So, for In (I-43d): which biaxial strain in the (001) plane brings its volume per atom to 25.370 Å³, to within 0.020 Å³? We'll work it out with PET-OMAD-S, using UPET 0.3.1. We can only run it at -3, -2, -1 and 0 %, so those are the settings to pick from.

At 0 %, the result is 25.697 Å³.

So far the result is too high. The physics helps here: stretching a crystal usually gives it more volume. Following that, we pick -1 %, which comes out at 25.547 Å³.

From a straight line through the last two runs, the target should be around -2.2 %. We run at -2 %, the nearest available setting, and get 25.376 Å³.

That lands inside the tolerance around the target of 25.370 Å³, so we stop.